In this exercise we look for the pressure at which MgCdHF3 (Cmcm) has a density of 4.437 g/cm³, within 0.030 g/cm³. The calculations are done with PET-OMat-S in UPET. The setting cannot be varied freely here, because results can be obtained at 0, 3, 6, 9 and 12 GPa and at no other values.

Starting at 0 GPa, we find 4.116 g/cm³.
So far the value is too low. Since pressure raises the density, the next setting should lie on the side that corrects this, and we therefore try 6 GPa, which gives 4.456 g/cm³.
That is close enough to 4.437 g/cm³ to meet the tolerance, and the search is therefore finished.